# Minimum direct gap of ZnCdH2F2 (Cmmm) as a function of pressure

The pressure at which ZnCdH2F2 (Cmmm) attains a minimum direct gap of 1.413 eV, within 0.030 eV, is sought through calculations with optB88-vdW in SIESTA 5.4.2. The runs are restricted to 0, 5, 10 and 15 GPa.

Initially, at 10 GPa, the value is 1.335 eV.

To learn which way raises the value, which is too low, a second run at 5 GPa follows, with 1.466 eV. The target of 1.413 eV lies between the results for the adjacent settings 5 GPa and 10 GPa, neither of which is within the tolerance. The search therefore ends without a match. The nearest result, 1.466 eV, belongs to 5 GPa, and linear interpolation places the target at about 7.0 GPa.